Selecting a crystal with a set work function from films with (11-20) faces that contain lead

Goal: a work function of 4.6 eV, within 0.1 eV, among 8 films with (11-20) faces that contain lead. One candidate per run, calculated with PBE in CP2K 2026.2.

The table lists the mean nearest-neighbour distance for each candidate, taken from earlier calculations.

```json
[
  {"candidate": "SiGe2Pb(11-20)", "crystal structure": "P3m1", "film": "6.3 Å", "mean nearest-neighbour distance (Å)": 2.53},
  {"candidate": "SnPbSe2(11-20)", "crystal structure": "R-3m", "film": "6.5 Å", "mean nearest-neighbour distance (Å)": 2.97},
  {"candidate": "SnPbTe2(11-20)", "crystal structure": "R-3m", "film": "6.9 Å", "mean nearest-neighbour distance (Å)": 3.16},
  {"candidate": "Tl3SnPb2(11-20)", "crystal structure": "–", "film": "10 Å, Sn at the surface", "mean nearest-neighbour distance (Å)": 3.33},
  {"candidate": "Y3Ga4Pb2(11-20)", "crystal structure": "–", "film": "13 Å, Pb at the surface", "mean nearest-neighbour distance (Å)": 2.77},
  {"candidate": "TlPb(11-20)", "crystal structure": "–", "film": "10 Å, Pb at the surface", "mean nearest-neighbour distance (Å)": 3.37},
  {"candidate": "InTl3Pb2(11-20)", "crystal structure": "–", "film": "10 Å, In at the surface", "mean nearest-neighbour distance (Å)": 3.37},
  {"candidate": "Pb2PF(11-20)", "crystal structure": "R-3m", "film": "6.2 Å", "mean nearest-neighbour distance (Å)": 2.66}
]
```

Earlier results for films with (11-20) faces that contain lead indicate that those with a larger mean nearest-neighbour distance mostly have a smaller work function, and the search uses this. The first candidate is InTl3Pb2(11-20), with a work function of 3.7 eV. This is too low, so the next candidate has a smaller mean nearest-neighbour distance: SiGe2Pb(11-20), with 2.53 Å. It gives 4.6 eV. This crystal is the one sought, and the search ends.